There are 15 crystals with the zinc-blende structure to choose from. We want a mean nearest-neighbour distance of 2.44 Å, with a tolerance of 0.04 Å. MACE computes one candidate at a time with MACE-MPA-0+D3(BJ).

The table below lists the known mean atomic mass of each candidate.

\begin{tabular}{lr}
\hline
candidate & mean atomic mass (u) \\
\hline
InSb & 118 \\
HfC & 95 \\
MgSe & 52 \\
SiC & 20 \\
InAs & 95 \\
GaN & 42 \\
BAs & 43 \\
MgO & 20 \\
CsBr & 106 \\
MgS & 28 \\
BP & 21 \\
ZnO & 41 \\
GaAs & 72 \\
HgO & 108 \\
HgS & 116 \\
\hline
\end{tabular}

The choice rests on earlier results for crystals with the zinc-blende structure. There, a higher mean atomic mass mostly comes with a larger mean nearest-neighbour distance.

The first candidate is CsBr. Its mean nearest-neighbour distance comes out as 3.49 Å. The result lies above the target. So we move to a lower mean atomic mass. MgO, with 20 u, gives 1.98 Å. A linear estimate asks for a mean atomic mass of about 46 u. Of the remaining crystals, BAs is nearest, with 43 u. This gives 2.07 Å. This is too low. So a crystal with a higher mean atomic mass comes next. That is GaAs, with a mean atomic mass of 72 u. It gives 2.46 Å. This crystal fits. The search is complete after four runs.